**Searching films that contain antimony for a chosen electron affinity**

This page tracks a search among 14 films that contain antimony. The goal is an electron affinity of 3.82 eV, give or take 0.03 eV. Candidates are calculated one by one with HSE06 in VASP. Before these calculations, all structures had been relaxed with PBE.

Earlier calculations give the band gap of each candidate. The table below lists them.

| candidate | crystal structure | film | band gap (eV) |
|---|---|---|---|
| Al3Sb2P(100) | I-4m2 | 4.2 Å | 1.911 |
| AlGaSbP(11-20) | P3m1 | 4.1 Å | 2.287 |
| CdSbS2Cl(001) | Pnma | 12.8 Å | 1.638 |
| Mg2Sn2SbAs3(11-20) | – | 9 Å, Sb at the surface | 0.928 |
| InSb(11-20) | wurtzite | 7.0 Å | 1.263 |
| AlSb(110) | zinc blende | 15.4 Å | 1.234 |
| Ru2Sb2TeS(001) | P2_1 | 12.0 Å | 0.154 |
| Al2Ga2SbAs3(11-20) | R3m | 10.4 Å | 1.312 |
| Ga3Sb2P(100) | I-4m2 | 4.2 Å | 1.310 |
| Al2GaSb3(11-20) | P3m1 | 4.4 Å | 1.944 |
| Al5B5Sb2As8(11-20) | – | 9 Å, Sb at the surface | 1.027 |
| Al2InSb2As(11-20) | P3m1 | 8.7 Å | 1.467 |
| Ga2SbAs(11-20) | P3m1 | 4.2 Å | 2.188 |
| In3SbP2(100) | Imm2 | 8.7 Å | 1.712 |

Among films that contain antimony, a larger band gap mostly goes with a smaller electron affinity. This comes from earlier results. It helps us pick the next candidate.

First up is Al5B5Sb2As8(11-20), with an electron affinity of 4.13 eV. Above target. The next choice is In3SbP2(100), with a larger band gap of 1.712 eV. Its result is 3.67 eV. A straight line through the last two results puts the target at a band gap of about 1.489 eV. Of the remaining candidates, Al2InSb2As(11-20) comes nearest (1.467 eV). It gives 3.81 eV. This crystal matches the target within the tolerance. The search is done.